A crystal with an ionisation energy of 5.32 eV within 0.04 eV is sought among 11 films that contain tellurium. The calculations, performed one candidate at a time, employ HSE06 in VASP. Structural relaxation preceded the present calculations and was carried out with PBE. The following table gives the band gap of the candidates, taken from previous calculations.

```
candidate         crystal structure                    film  band gap (eV)
ZnHgTeSe(11-20)                 R3m                   4.4 Å          2.521
Ge2TeS(010)                      Cm                  12.1 Å          1.373
MgCdTe2(11-20)                  R3m                   7.0 Å          2.624
Al2TeC(11-20)                     –  7 Å, Te at the surface          1.500
CdHgTeSe(11-20)                 R3m                   9.1 Å          1.642
Zn3Te2S(100)                  I-4m2                   4.2 Å          2.752
GeTe(11-20)                     R3m                  10.5 Å          1.034
Hg3TeSeS(11-20)                P3m1                   6.7 Å          1.422
MgPbTeSe(11-20)                 R3m                   6.4 Å          1.295
Ca2TeSe(11-20)                 R-3m                   6.5 Å          1.794
Sc2GeTe2Se2(100)               Imm2                   8.5 Å          1.122
```

Among films that contain tellurium, previous calculations indicate that a larger band gap generally accompanies a higher ionisation energy, and the selection is made accordingly.

We begin with MgPbTeSe(11-20), for which the ionisation energy comes out as 5.03 eV. With the result too low, CdHgTeSe(11-20) is selected for its larger band gap (1.642 eV). Its calculated value is 5.80 eV. A straight line through the last two results places the target at a band gap of about 1.426 eV. Among the remaining candidates, Hg3TeSeS(11-20) (1.422 eV) comes closest and gives 5.83 eV. The result for Hg3TeSeS(11-20) moved away from the target, contrary to the rule of thumb, indicating that the band gap is not the only factor. The search continues. With the result too high, Ge2TeS(010) is selected for its smaller band gap (1.373 eV). Its calculated value is 5.31 eV. Accordingly, this is the crystal in question, and the search ends here.